Screening of crystals of space group I4/mmm that contain ruthenium for a target density

Target: a density of 10.38 g/cm³ within 0.40 g/cm³, among 15 crystals of space group I4/mmm that contain ruthenium. Each candidate was calculated individually with PBE using the unnamed plane-wave code.

For all candidates, the mean atomic mass is already known and is given in the following table.

| candidate | mean atomic mass (u) |
|---|---|
| YRh4Ru2 | 100 |
| Pd2Ru | 105 |
| Tl2Ru | 170 |
| Al2Ru | 52 |
| RuW2 | 156 |
| Ru2Sn | 107 |
| In2RuW2 | 140 |
| ScRu3 | 87 |
| In4Ru | 112 |
| KRu | 70 |
| TaRu2 | 128 |
| RuW3 | 163 |
| Ti2RuC3 | 39 |
| RuC2 | 42 |
| BaRu3 | 110 |

Earlier results for crystals of space group I4/mmm that contain ruthenium show that those with a higher mean atomic mass mostly have a higher density. This trend guided the choice of candidates.

The calculation for TaRu2, taken first, yields 13.54 g/cm³.

Since the value exceeds the target, ScRu3 was taken next because of its lower mean atomic mass of 87 u. The result is 9.54 g/cm³.

The linear estimate from the last two results is a mean atomic mass of about 96 u. The closest remaining candidate is YRh4Ru2, with 100 u, and it yields 10.44 g/cm³.

This crystal meets the criterion, and the search stops here.